Problem: among 8 crystals of space group I4_1/amd that contain aluminium, find one with a formation energy within 0.05 eV/atom of −0.44 eV/atom. Method: PBE, in Quantum ESPRESSO, calculating one candidate after another.

To guide the search, we use the mean atomic mass of each candidate, which is already available:

```
candidate  mean atomic mass (u)
AlAg                      67.43
Al2Mo                     49.97
InAlN2                    42.45
LuAlN2                    57.49
ScAlN2                    24.99
TiAl2                     33.94
GaAlN2                    31.18
YAlN2                     35.98
```

Among crystals of space group I4_1/amd that contain aluminium, a higher mean atomic mass mostly goes with a higher formation energy, according to earlier results. This helps us choose the next candidate. A calculation for ScAlN2 comes first and yields −1.44 eV/atom. This is too low, so we turn to a crystal with a higher mean atomic mass: Al2Mo, with 49.97 u. It gives −0.15 eV/atom. Drawing a straight line through the last two points, we expect the target near a mean atomic mass of 44.35 u. The closest remaining candidate is InAlN2, at 42.45 u, which yields −0.28 eV/atom. The linear estimate from the last two results is a mean atomic mass of about 33.19 u. We take TiAl2, whose mean atomic mass of 33.94 u is nearest, and obtain −0.44 eV/atom. This crystal meets the requirement, and we stop here after four runs.